The task is to find one of 9 crystals that contain hafnium whose formation energy is −1.61 eV/atom, within 0.05 eV/atom. The formation energy is obtained from calculations with rVV10 in Quantum ESPRESSO 7.5, made for a single candidate at a time. What is known in advance is the mean atomic mass of each candidate, set out below.

| candidate | structure | mean atomic mass (u) |
|---|---|---|
| Hf2Cd | I4/mmm | 156.46 |
| ZrHf3S8 | P-3m1 | 73.60 |
| MgHfAs2 | I-42d | 88.16 |
| Hf3Te2Se4 | P3m1 | 122.95 |
| ZrHfTe2Se2 | P2/m | 113.81 |
| Hf2SeS3 | P3m1 | 88.69 |
| Hf2HC | R-3m | 92.50 |
| Hf3TiS8 | P-3m1 | 69.98 |
| Hf3SnS8 | P-3m1 | 75.89 |

The candidates are chosen with a rule drawn from earlier results for crystals that contain hafnium, in which those with a higher mean atomic mass have mostly shown a higher formation energy.

We begin with Hf3Te2Se4, for which the calculation gives −1.10 eV/atom.

To bring the result down, a crystal with a lower mean atomic mass is chosen, namely Hf2SeS3 at 88.69 u, and it yields −1.61 eV/atom.

That agrees with −1.61 eV/atom within the tolerance, so this crystal is the one we were looking for.